For Ta5Al2C3 (R-3m), the aim is to find the pressure at which the lattice parameter a comes to 3.10 Å within 0.01 Å. Calculations with SevenNet-l3i5, carried out in SevenNet, settle the matter. The calculations, however, can be carried out only at the settings 0, 4, 8 and 16 GPa, and the answer must therefore be sought among these values.

The first run, at 4 GPa, gives 3.08 Å.

It is known that pressure usually shortens the lattice parameters. With the current value too low, this fixes the side on which the search must continue, and the run with 0 GPa returned 3.10 Å.

The result falls within the tolerance of the target, and the search is complete after two runs.